The task is to find, among 8 films with (10-10) faces, one whose electron affinity equals 3.494 eV within 0.040 eV. Each candidate is calculated in turn with GPAW at the PW91 level. The calculations were performed on structures previously relaxed at the PBE level.

Earlier calculations have given the band gap for every candidate. These values are collected below.

| candidate | crystal structure | film | band gap (eV) |
|---|---|---|---|
| CdZnS2(10-10) | P6_3mc | 6.9 Å | 1.5 |
| AlN(10-10) | – | 14 Å, Al at the surface | 2.7 |
| Ga5InAs3P3(10-10) | P31m | 6.0 Å | 1.0 |
| Al2GaB3P3N3(10-10) | P31m | 14.3 Å | 1.4 |
| Al4InN5(10-10) | – | 14 Å, In at the surface | 0.7 |
| CdTe(10-10) | wurtzite | 12.1 Å | 1.2 |
| ZnTe(10-10) | wurtzite | 15.1 Å | 1.4 |
| MgTe(10-10) | wurtzite | 16.0 Å | 2.4 |

Earlier results for films with (10-10) faces show that a larger band gap mostly goes with a smaller electron affinity. This is used to guide the choice of candidates.

A first calculation is made for CdZnS2(10-10), giving 4.441 eV. Since the result is too high, a larger band gap is required. The candidate AlN(10-10) (2.7 eV) gives 2.979 eV. A straight line through the last two results puts the target at a band gap of about 2.3 eV. Of the remaining candidates, MgTe(10-10) comes nearest (2.4 eV) and gives 3.475 eV. The crystal looked for is thus identified, its result matching the target of 3.494 eV.